Goal: find the share of B replaced by Al that gives BP (zinc blende) a density of 2.937 g/cm³, to within 0.030 g/cm³. Each run is a PET-OMat-S calculation in UPET. Calculations exist for 0, 25, 50, 75 and 100 % and for no other settings.

A first calculation at 75 % returns 2.440 g/cm³.

The value is too low, but the direction is not yet known. A second run at 25 % gives 2.721 g/cm³.

The value moved toward the target but stopped short. At 0 %, further on, it is 2.955 g/cm³.

This is within the tolerance, so the search ends.